This record follows a search for the biaxial strain in the (11-20) plane that brings the strain normal to the plane of TiPt3Se7S (P3m1) to -1.17 %, within 0.10 %. All runs used PBE+D3(BJ) in the unnamed plane-wave code. Calculations are available only at the following settings: -2.4, -1.2, +1.2 and +2.4 %.

A first calculation at -2.4 % yields 1.33 %. At this point the result is too high. It is known that a crystal that is stretched in a plane usually gets thinner across it. The search therefore continues with +1.2 %, and the value becomes -0.62 %. A linear estimate from the last two runs puts the target near +2.2 %. We use the closest available setting, +2.4 %, and get -1.21 %. This meets the target within the tolerance. In total the search took three runs.

Here are all the runs from this section, in the order they were made.

| strain (%) | normal strain (%) |
|---|---|
| -2.4 | 1.33 |
| 1.2 | -0.62 |
| 2.4 | -1.21 |